For Ba2NbBiO6 (P4/mmm), the pressure is varied until the mean nearest-neighbour distance comes within 0.0010 Å of 2.2412 Å, with each setting calculated in Quantum ESPRESSO 7.5 at the PBE level. Calculations can be performed only at 0, 1.5, 3, 4.5 and 6 GPa.

The first run is made at 1.5 GPa and gives 2.2612 Å.
Because pressure usually brings the atoms closer together and the current value is too high, 4.5 GPa is chosen for the next run. It yields 2.2478 Å.
A straight line through the last two runs reaches the target at about 6.0 GPa. The nearest available setting, 6 GPa, is used next and gives 2.2418 Å.
The target is thereby met within the tolerance, so no further runs are made.